Target: a density of 4.84 g/cm³ for GaCuSeS (Cc), within 0.01 g/cm³. Setting varied: biaxial strain in the (001) plane. Method: PBE in the unnamed code. The data set covers -0.75, 0, +0.75 and +1.5 % and no other settings.

The first run, at 0 %, gives 4.87 g/cm³. Because stretching a crystal usually lowers its density, a value that is too high calls for a move to +1.5 %. The run with +1.5 % gives 4.81 g/cm³. The last two runs give a linear estimate of about +0.75 %. The next run is at +0.75 %, the nearest available setting. It gives 4.84 g/cm³. That is within the tolerance. In total the search took three runs.